For LiCoO2 (R-3m), the strain along [0001] under uniaxial stress is changed until the density is 5.25 g/cm³, within 0.01 g/cm³. All runs are done with LDA in SIESTA. Only the values 0, +1.5, +3 and +4.5 % can be sampled in the calculations.

The starting point is 0 %. It gives 5.35 g/cm³.

The value is too high at this point. We moved to +3 %, since stretching a crystal usually lowers its density. The new value is 5.25 g/cm³.

This value is close enough to the target. The search is complete after two runs.